The task was to set the share of Li replaced by Na so that Li4VInO6 (Cm) had a lattice parameter b of 10.9403 Å, within 0.0700 Å. Calculations with PBEsol in VASP answered it. The answer had to come from runs at 0, 25, 50, 75 and 100 %. Those were the only settings allowed.

A first run at 25 % came out at 10.2560 Å. That was too low. One run did not show which way to go, so we tried 0 %. It gave 9.9492 Å. A straight line through the last two runs reached the target at about 81 %. The nearest available setting was 75 %. It gave 10.9872 Å. The target was 10.9403 Å, and this result fell within the tolerance. The search ended.